**Finding the biaxial strain in the (010) plane at which Cu2GeSe3 (Imm2) reaches a given mean nearest-neighbour distance**

At which biaxial strain in the (010) plane does the mean nearest-neighbour distance of Cu2GeSe3 (Imm2) reach 2.3882 Å, within 0.0008 Å? Calculations with r2SCAN in the unnamed code answer this. Runs are available only at -1, -0.5, 0, +0.5 and +1 %.

The first run, at 0 %, gives 2.3863 Å.

With the value too low and given that stretching a crystal usually moves its atoms apart, the search continues at +1 %: 2.3947 Å.

The target lies between the results at 0 % and +1 %, so the next run is at +0.5 %. It gives 2.3904 Å.

Between the neighbouring settings 0 % and +0.5 % the result passes 2.3882 Å, but neither lies within tolerance. The best available is 0 %, giving 2.3863 Å. A linear estimate places the target at about +0.23 %.